Search among 15 films that contain arsenic for an ionisation energy of 4.66 eV, tolerance 0.04 eV. Method: PBEsol in GPAW 26.7.0, one candidate per run. Earlier calculations give the mean nearest-neighbour distance of each candidate:

<table>
<tr><th>candidate</th><th>crystal structure</th><th>film</th><th>mean nearest-neighbour distance (Å)</th></tr>
<tr><td>Tl3AsSe3(11-20)</td><td>R3m</td><td>14.6 Å</td><td>2.676</td></tr>
<tr><td>Al2AsP(11-20)</td><td>P3m1</td><td>15.7 Å</td><td>2.378</td></tr>
<tr><td>CaCdAsBr(11-20)</td><td>P-6m2</td><td>9.6 Å</td><td>2.686</td></tr>
<tr><td>AlIn2As3(100)</td><td>Imm2</td><td>8.4 Å</td><td>2.509</td></tr>
<tr><td>Al3AsPN(11-20)</td><td>P3m1</td><td>5.5 Å</td><td>2.116</td></tr>
<tr><td>AlGa2As2P(11-20)</td><td>P3m1</td><td>8.0 Å</td><td>2.398</td></tr>
<tr><td>GaAlAs2(11-20)</td><td>R3m</td><td>4.0 Å</td><td>2.405</td></tr>
<tr><td>In3SbAsP(100)</td><td>Imm2</td><td>6.5 Å</td><td>2.624</td></tr>
<tr><td>B2SbAs(11-20)</td><td>R3m</td><td>3.5 Å</td><td>2.031</td></tr>
<tr><td>SrAl2GaAs(11-20)</td><td>P3m1</td><td>4.2 Å</td><td>2.638</td></tr>
<tr><td>AlGa2Sb2As(11-20)</td><td>P3m1</td><td>6.4 Å</td><td>2.554</td></tr>
<tr><td>Ir2SbAsS2(001)</td><td>P2_1</td><td>11.8 Å</td><td>2.363</td></tr>
<tr><td>AlIn2SbAs2(11-20)</td><td>P3m1</td><td>6.5 Å</td><td>2.586</td></tr>
<tr><td>BeGeAs2(11-20)</td><td>P3m1</td><td>7.6 Å</td><td>2.262</td></tr>
<tr><td>In2AsP(110)</td><td>I-42d</td><td>6.3 Å</td><td>2.554</td></tr>
</table>

The choice follows a trend seen in earlier results. For films that contain arsenic, those with a larger mean nearest-neighbour distance mostly have a lower ionisation energy. Start: CaCdAsBr(11-20), with an ionisation energy of 4.54 eV. The value falls short. A crystal with a smaller mean nearest-neighbour distance should help. SrAl2GaAs(11-20), at 2.638 Å, gives 3.96 eV. SrAl2GaAs(11-20) went the wrong way. So the mean nearest-neighbour distance is not all that counts. We go on. Since the result is too low, the next candidate has a smaller mean nearest-neighbour distance. It is BeGeAs2(11-20), whose mean nearest-neighbour distance is 2.262 Å. The calculation gives 5.24 eV. By a straight line through the last two results, the target lies near 2.432 Å in mean nearest-neighbour distance. GaAlAs2(11-20) is closest at 2.405 Å. It gives 5.46 eV. The result for GaAlAs2(11-20) moved away from the target, against the rule of thumb. The mean nearest-neighbour distance does not decide alone. The search continues. Since the value is too high, the next candidate should have a larger mean nearest-neighbour distance. We take In3SbAsP(100), with 2.624 Å, which gives 4.69 eV. This is the crystal that was looked for. The search ends after five runs.